I search for the biaxial strain in the (001) plane that gives GeSnC2 (Cm) a mean nearest-neighbour distance of 2.034 Å, within 0.001 Å. The runs use PBEsol in GPAW. I can run the calculations at -0.5, 0, +0.5 and +1 % and at no other settings.

Starting at 0 %, I get a value of 2.028 Å. At this point the result is too low, and stretching a crystal usually moves its atoms apart. That points to +1 %, and the run there gives 2.040 Å. Drawing a straight line through the last two results, I expect the target near +0.50 %. I run the nearest available setting, +0.5 %, and get 2.034 Å. This lies within the tolerance, so I stop the search.

The table below lists all the runs I describe above, in the order I ran them.

| strain (%) | mean nearest-neighbour distance (Å) |
|---|---|
| 0 | 2.028 |
| 1 | 2.040 |
| 0.5 | 2.034 |